This section determines the biaxial strain in the (100) plane for which SiGeO4 (Cmmm) has a band gap of 4.7 eV, with a tolerance of 0.1 eV. The calculations were done with VASP 6.6.1 at the G0W0@PBEsol level. The crystal structures had been relaxed with PBE before these calculations. Only the settings -1, -0.5, 0, +0.5 and +1 % can be run.

A first calculation at 0 % yields 5.1 eV. As the value is too high and one run gives no direction, a second calculation is performed at +0.5 %, with the result 4.9 eV.

A straight line through the last two runs reaches the target at about +1.00 %. The nearest available setting is +1 %, which gives 4.7 eV. The deviation from the target is within the tolerance, which ends the search.

The runs described above are listed below in the order in which they were performed.

```
strain (%)  band gap (eV)
0                     5.1
0.5                   4.9
1                     4.7
```